Calculations with PBE in VASP 6.6.1 were used to find the share of Ga replaced by Al at which Nb3Ga3N8 (Pm) has a mean nearest-neighbour distance of 1.9129 Å, within 0.0010 Å. The accessible settings are restricted to 0, 33.3, 66.7 and 100 %.

At 0 %, the first calculation gave 1.9360 Å. The search began at an extreme setting. That run gave a value above the target. All remaining candidates therefore lie on one side. The next run, at 66.7 %, gives 1.9133 Å. This lies within the tolerance of the target value. No further runs are needed.